This memo describes a search for the biaxial strain in the (10-10) plane at which K3CO3F (R-3c) has a band gap of 3.76 eV, within 0.01 eV. Each run is a calculation with PBE in Quantum ESPRESSO. Calculations can be run only at the following settings: -2, -1, 0, +1 and +2 %.

A first run at 0 % gives 3.90 eV.

This is too high, and one run alone does not show which way to go, so a second run is made at -2 %. It gives 4.02 eV.

The straight line through the last two points crosses the target at about +2.3 %. Running at +2 %, the closest available setting, gives 3.76 eV.

That is within the accepted range of the target, so the search finishes here.

A complete record of the runs, kept in the order in which they were made, is given below.

```
strain (%)  band gap (eV)
0                    3.90
-2                   4.02
2                    3.76
```